Selecting from crystals of space group Fm-3m a crystal with a wanted maximum atomic spin moment

Problem: 13 crystals of space group Fm-3m are candidates for a maximum atomic spin moment of 1.88 μB, within 0.10 μB. We calculate them one by one with PBE+U in VASP. Start from volume per atom, known for each candidate from earlier calculations.

```
candidate,volume per atom (Å³)
Cs2MnAuF6,17.96
Gd3Pd20P6,16.05
Na2LiCrF6,12.05
Ba2NiWO6,13.66
Ba2NiReO6,13.44
K3CrF6,17.66
Mn6BiO8,15.96
Zr3CoO4F6,11.32
Ba2VNiO6,12.96
NaCrIn2F6,15.82
Mn2In6PtO8,16.17
Ba2MnCrO6,12.58
Ba2VIrO6,12.87
```

Earlier results for crystals of space group Fm-3m show volume per atom and maximum atomic spin moment mostly rising together: a larger volume per atom, a larger maximum atomic spin moment. The next candidate is chosen accordingly.

Calculating NaCrIn2F6 first yields a maximum atomic spin moment of 2.91 μB.

This is too high, so a crystal with a smaller volume per atom comes next: Ba2NiWO6, with a volume per atom of 13.66 Å³. It gives 1.81 μB.

This is the crystal sought, found after two runs.